We looked for the biaxial strain in the (100) plane that brings the minimum direct gap of In2SiGeO7 (Cm) to 2.296 eV, with a tolerance of 0.010 eV, using PBE in VASP. Our choice was restricted to the settings we could actually run, which were -1.5, -0.75, 0, +0.75 and +1.5 %.

The run at 0 % comes out at 2.240 eV.

This is lower than we want, and we need a second point to see which way to go. At −1.5 % we get 2.331 eV.

A straight line through the last two runs reaches the target at about −0.92 %. The nearest setting we can use is −0.75 %, and it gives 2.291 eV.

This is close enough to 2.296 eV, and we are done after three runs.